Target: a density of 5.178 g/cm³ for MgCd2Te3 (P3m1), within 0.008 g/cm³. Calculations with PET-OMat-S+D3(BJ) in UPET 0.3.1 search over biaxial strain in the (0001) plane. Only the settings -1, 0, +1 and +2 % are available for runs.

The first run, at 0 %, gives 5.127 g/cm³.

It is known that stretching a crystal usually lowers its density. With the current value too low, the next setting is -1 %, giving 5.182 g/cm³.

That is close enough to 5.178 g/cm³, within tolerance, so no further run is made.